We look for the biaxial strain in the (001) plane at which the density of states near the Fermi level of VGa (Cmcm) equals 0.543 states/eV per atom, allowing a tolerance of 0.006 states/eV per atom. The answer comes from calculations with PBEsol in the unnamed plane-wave code. Calculations are available only at the following settings: -1.5, -0.75, 0, +0.75 and +1.5 %.

We begin at 0 %, where the calculation gives 0.567 states/eV per atom. Since the result is too high and a single run gives no direction, the next calculation is at -1.5 %. The result is 0.515 states/eV per atom.

A straight line through the last two runs reaches the target at about -0.69 %. The nearest available setting is -0.75 %, which gives 0.539 states/eV per atom. This is close enough to 0.543 states/eV per atom to stop, after three runs in total.